Target lattice parameter b of FeC5O5 (C2/c): search over pressure

Runs with r2SCAN+D3(BJ) in the unnamed plane-wave code determine at which pressure the lattice parameter b of FeC5O5 (C2/c) comes to 6.2699 Å, within 0.0200 Å. No settings other than 0, 1.5, 3 and 4.5 GPa are available for runs.

First run at 4.5 GPa: 6.2365 Å. The value so far is too low. Since pressure usually shortens the lattice parameters, the next run uses 1.5 GPa, which gives 6.4425 Å. The results at 1.5 GPa and 4.5 GPa bracket the target. At 3 GPa, between them, the result is 6.3241 Å. No setting meets the tolerance. The target of 6.2699 Å lies between the results for the neighbouring settings 3 GPa and 4.5 GPa, but neither is close enough. The closer is 4.5 GPa, with 6.2365 Å. A straight line between the two reaches the target at about 3.9 GPa.